Searching crystals of three elements for a given phonon-limited resistivity at 300 K

Here is the search for a phonon-limited resistivity at 300 K of 28.22 μΩ cm, within 1.00 μΩ cm, among 13 crystals of three elements. Each candidate was calculated in turn with PBEsol in the unnamed code.

Here is the Fermi velocity for each candidate, taken from earlier calculations:

| candidate | structure | mean Fermi velocity (×10⁵ m/s) |
|---|---|---|
| ZrMoN | P3m1 | 5.68 |
| AlNiCu2 | P4/mmm | 5.54 |
| V2GaC | R3m | 3.26 |
| Zr2TiIn | P4/mmm | 2.94 |
| La2AlSi | Amm2 | 2.60 |
| Ta2AlCu | P4/mmm | 3.55 |
| InNiSn | half-Heusler | 9.31 |
| ZrMoC2 | P-6m2 | 4.25 |
| MgScZn2 | Heusler | 7.04 |
| CuAuPd2 | P3m1 | 4.21 |
| HfNbN | P3m1 | 3.59 |
| Al2RhIr | Heusler | 4.44 |
| Nb2GaC | R-3m | 4.88 |

The guide here was a trend from earlier results for crystals of three elements, in which a higher Fermi velocity mostly comes with a lower phonon-limited resistivity at 300 K.

Starting with La2AlSi, I got a phonon-limited resistivity at 300 K of 76.11 μΩ cm. With the result too high, MgScZn2 came next because of its higher Fermi velocity (7.04 ×10⁵ m/s). It gave 9.97 μΩ cm. The last two results, joined by a straight line, point to a Fermi velocity of about 5.81 ×10⁵ m/s. Among those left, ZrMoN is closest with 5.68 ×10⁵ m/s. Its result was 19.15 μΩ cm. A linear estimate from the last two results gives a Fermi velocity of about 4.34 ×10⁵ m/s. The nearest candidate still left was ZrMoC2 (4.25 ×10⁵ m/s), which gave 28.98 μΩ cm. That puts it within the tolerance, so I stopped the search with this crystal.